## Finding a target transverse speed of sound among crystals that contain arsenic

The task is to find, among 14 crystals that contain arsenic, a crystal with a transverse speed of sound of 3.742 km/s, give or take 0.070 km/s. Calculations with MACE-MPA-0, carried out in MACE 0.3.16, are made for one candidate after another. Each candidate's volume per atom is available from earlier calculations, and the table that follows sets these values side by side.

| candidate | structure | volume per atom (Å³) |
|---|---|---|
| Nb2AsP | Pmn2_1 | 16.48 |
| Al4As3P | Pmm2 | 22.66 |
| Ga2In2SbAs2P | Pm | 27.39 |
| VFeAs2 | Pmn2_1 | 14.54 |
| EuAl2GaAs | P3m1 | 22.87 |
| GaIn2As2P | I-4m2 | 26.71 |
| MgSnAs2 | I-42d | 28.44 |
| MoSiAs | P4/nmm | 15.46 |
| Mo2AsP | P-6m2 | 14.92 |
| Li9SbAs2 | Immm | 15.55 |
| Eu3Zn6As4P2 | C2/m | 21.35 |
| Ga4As3P | P-43m | 22.89 |
| Al4Bi2SbAs | P-4m2 | 29.71 |
| AlIn2As2P | Imm2 | 26.19 |

Earlier results for crystals that contain arsenic show that those with a larger volume per atom mostly have a lower transverse speed of sound. This trend guides the choice of which candidate to try next.

For the first candidate, Al4Bi2SbAs, the transverse speed of sound is found to be 1.996 km/s. Since the value lies below the target, we turn to a crystal with a smaller volume per atom, namely Nb2AsP with 16.48 Å³, and obtain 3.706 km/s. This crystal is therefore the one the search was looking for.